## Setting the lattice parameter c of MgCN2 (R-3m) through the pressure

For MgCN2 (R-3m), a lattice parameter c of 14.1017 Å is wanted, within 0.0080 Å. The pressure that gives it is found from PBEsol calculations in VASP 6.6.1. No settings other than 0, 4, 8, 12 and 16 GPa can be used for the runs.

The first run is made at 0 GPa. It gives 14.1526 Å. 8 GPa is chosen next. The reason is that the current value is too high and pressure usually shortens the lattice parameters. The run at 8 GPa gives 14.0539 Å.

From a linear estimate, the target is expected near 4.1 GPa. So 4 GPa is used, as the closest setting. The result is 14.0989 Å. This lies within the tolerance of the target. The search is finished after three runs.

All runs described above are listed below in the order in which they were made.

| pressure (GPa) | c (Å) |
|---|---|
| 0 | 14.1526 |
| 8 | 14.0539 |
| 4 | 14.0989 |